We now ask which of 9 crystals of space group P2/m has a Debye temperature of 305.34 K, within 10.00 K, calculating the Debye temperature for one candidate at a time with SevenNet-l3i5 in SevenNet.

We already know the mean atomic mass of all the candidates, and it is given in the following table.

```
candidate  mean atomic mass (u)
YScAl2N4                     30
FeCoNiPd                     70
Co3Ni4Cu                     59
Mn3Co2Pt5                   126
SrNb2C2                      59
ScGaSnO5                     39
Hf2TiTaO8                    59
AlInCu2O4                    42
Y3Sc2AlN6                    39
```

Since earlier results for crystals of space group P2/m mostly pair a higher mean atomic mass with a lower Debye temperature, we can use the mean atomic mass to steer the search among these candidates. Beginning with Hf2TiTaO8, we find a Debye temperature of 454.63 K. This is too high, so a crystal with a higher mean atomic mass is chosen next: FeCoNiPd, with a mean atomic mass of 70 u. It gives 383.25 K. As the last result is too high, we pick Mn3Co2Pt5, whose mean atomic mass of 126 u is higher, and find 306.38 K. Since this is within the tolerance of the target, this crystal is the one we were looking for.